Formation energy of crystals that contain cadmium: screening for a target value

Target: formation energy of -0.673 eV/atom, within 0.030 eV/atom, among 10 crystals that contain cadmium. Method revPBE+D3(BJ), program CP2K 2026.2, one candidate per run.

Earlier calculations give the mean nearest-neighbour distance of all candidates. They are collected in the following table.

```
candidate          mean nearest-neighbour distance (Å)
CdHgSeS (R3m)                                     2.57
CdS (NiAs type)                                   2.71
Zn3CdO4 (Pm)                                      2.01
Cd2PbSe2S (I-4m2)                                 2.66
Cd4Se3S (P-43m)                                   2.58
MgCdS2 (P4/mmm)                                   2.65
Cd2As2O7 (C2/m)                                   1.81
Cd5TeSe4 (I-4m2)                                  2.67
Cd4SeS3 (P-43m)                                   2.55
Mg3CdF8 (C2/m)                                    2.04
```

The selection was guided by earlier results for crystals that contain cadmium, according to which those with a larger mean nearest-neighbour distance mostly have a higher formation energy. For Cd4Se3S, taken first, the formation energy is found to be -0.587 eV/atom. To bring the value down, Cd4SeS3 is calculated (mean nearest-neighbour distance 2.55 Å, smaller): -0.683 eV/atom. This result meets the target of -0.673 eV/atom, so the crystal sought has been found, after two runs.